The question is which of 9 crystals of space group P-4m2 that contain lead has a formation energy of 0.2370 eV/atom, to within 0.0500 eV/atom. The formation energy is calculated for one candidate at a time with UPET at the PET-OMAD-S level. The table below lists the mean nearest-neighbour distance of each candidate, taken from calculations carried out previously.

| candidate | mean nearest-neighbour distance (Å) |
|---|---|
| ZnPbTe2 | 2.77 |
| SiPbC2 | 2.01 |
| Ge6SnPb5 | 2.72 |
| Cs2Pb2Br3Cl3 | 3.09 |
| ZnPbS2 | 2.47 |
| GePb4C3 | 2.36 |
| HfGe2Pb | 2.66 |
| TaGe2Pb | 2.58 |
| GeSnPb2 | 2.80 |

Earlier results for crystals of space group P-4m2 that contain lead show that those with a larger mean nearest-neighbour distance mostly have a lower formation energy, and this guides the choice of candidate. The calculation for SiPbC2, the first candidate, yields 0.7632 eV/atom. Being too high, the result points towards a larger mean nearest-neighbour distance. The choice falls on GePb4C3 (2.36 Å), which gives 1.2554 eV/atom. The calculation for GePb4C3 runs counter to the rule of thumb and takes the result further from the target. Clearly, the mean nearest-neighbour distance is not the whole story, and the search continues. As the result exceeds the target, the next candidate should have a larger mean nearest-neighbour distance. Ge6SnPb5, with 2.72 Å, yields 0.2323 eV/atom. This crystal therefore meets the requirement, and the search is complete.